We require a crystal, from 10 molybdenum-doped crystals that contain nitrogen, whose substitution energy is 3.10 eV (tolerance 0.10 eV). Each candidate is calculated in turn with UPET at the PET-OMAD-S level.

Previous calculations provide the change in volume per atom for each candidate, as follows.

| candidate | crystal structure | defect | change in volume (%) |
|---|---|---|---|
| ZrTi2N3 | P-3m1 | Mo-doped, cell of 24 atoms | −1.677 |
| HfTiN2 | P3m1 | Mo-doped, cell of 48 atoms | −0.595 |
| ZrHfN2 | R-3m | Mo-doped, cell of 28 atoms | −1.046 |
| Ti4CN | Cmmm | Mo-doped, cell of 24 atoms | −0.195 |
| Zr3NbC2N2 | R-3m | Mo-doped, cell of 32 atoms | −0.505 |
| HfTiCN | I-4m2 | Mo-doped, cell of 32 atoms | 0.045 |
| Hf2TiC2N | I4mm | Mo-doped, cell of 30 atoms | −1.180 |
| ZrTi3N4 | Pm-3m | Mo-doped, cell of 32 atoms | −1.510 |
| NbWCN | P3m1 | Mo-doped, cell of 36 atoms | −0.089 |
| Zr2NbC2N | P-3m1 | Mo-doped, cell of 24 atoms | −0.702 |

Among molybdenum-doped crystals that contain nitrogen, a larger change in volume per atom has generally gone with a lower substitution energy in earlier results, and the search is steered accordingly.

1. The first candidate is Mo-doped NbWCN, with a substitution energy of −0.23 eV.
2. Next comes Mo-doped ZrTi2N3, chosen for its smaller change in volume per atom of −1.677 % because the last result was too low, and it yields 3.02 eV.

This crystal meets the requirement, and no further candidates need checking.